We searched for the biaxial strain in the (110) plane that gave Al2Ni3Cu3 (P-4m2) a density of 7.763 g/cm³, within 0.007 g/cm³. The calculations used PBEsol in the unnamed code. The available settings were -1.5, -1, -0.5 and 0 %. No others could be used.

We started at 0 %. The result was 7.677 g/cm³. The current value was too low. The next step followed from the fact that stretching a crystal usually lowers its density. We chose −0.5 %. It gave 7.723 g/cm³. A linear estimate put the target at about −0.93 %. The next run used −1 %, the nearest setting. Result: 7.767 g/cm³. This lay within the tolerance of the target, so we stopped.